Finding which of the 12 films that contain iron has a maximum atomic spin moment of 2.69 μB, within 0.05 μB, meant calculating the candidates one after the other, which I did with PBEsol in Quantum ESPRESSO 7.5. The table below lists the mean nearest-neighbour distance of each candidate, taken from earlier calculations.

| candidate | crystal structure | film | mean nearest-neighbour distance (Å) |
|---|---|---|---|
| FeCoB(110) | Fmmm | 5.3 Å | 2.031 |
| BaFe2S2O(100) | Pmmn | 3.8 Å | 2.036 |
| Fe2Au(111) | – | 7 Å, Fe at the surface | 2.691 |
| FeCoB2(010) | Pmc2_1 | 11.7 Å | 1.925 |
| FeB(001) | Cmcm | 5.9 Å | 1.918 |
| FePd(11-20) | R-3m | 5.3 Å | 2.486 |
| SrFeCuO3(010) | Amm2 | 5.9 Å | 1.948 |
| MnFe6(100) | C2/m | 8.7 Å | 2.391 |
| MgFe2O3(001) | I4/mmm | 19.3 Å | 2.082 |
| MnFeTe2(10-10) | P-3m1 | 14.1 Å | 2.579 |
| FeCoNi(010) | Imm2 | 8.8 Å | 2.435 |
| FeNi3(100) | I4/mmm | 5.2 Å | 2.426 |

The choice was guided by earlier results for films that contain iron, where those with a larger mean nearest-neighbour distance mostly also have a larger maximum atomic spin moment.

To begin with I took FeCoB2(010), which gave 2.01 μB. This was too low, which called for a larger mean nearest-neighbour distance. I chose MnFe6(100) at 2.391 Å, and the result was 2.71 μB. That makes this crystal the one being looked for, and the search stops here.